Finding the pressure that gives GeSiC2 (C2/m) a target mean nearest-neighbour distance

The goal is a mean nearest-neighbour distance of 1.776 Å, within 0.001 Å, for GeSiC2 (C2/m), and the setting we vary is the pressure. All runs use PBE+D3 in CP2K. The settings open to us are 0, 1.5, 3 and 6 GPa, and no runs are possible in between.

A first run at 0 GPa comes out at 1.785 Å.

Our current value is too high. Physics points the way here: pressure usually brings the atoms closer together. Following that, we moved to 3 GPa and obtained 1.776 Å. The result is within the tolerance, which completes the search after two runs.